This section records a search for the biaxial strain in the (001) plane that brings the minimum direct gap of V2MoO8 (Cmm2) to 2.206 eV, with a tolerance of 0.020 eV. All runs use mTASK in VASP. The structures used had previously been relaxed with r2SCAN. Calculations are available only at the following settings: -2, -1, 0, +1 and +2 %.

Starting at +2 %, the result is 1.990 eV. With the first value too low at an end of the available range, all remaining settings lie on one side of it. Next comes 0 %, at which the result is 2.162 eV. That moved towards the target without reaching it, so the search goes further, to -1 %, which gives 2.246 eV. Between the adjacent settings -1 % and 0 % the result passes through the target of 2.206 eV, but neither value is within the tolerance, so no setting is found. Of the two, -1 % comes closest, at 2.246 eV. By linear interpolation the target corresponds to approximately -0.5 %.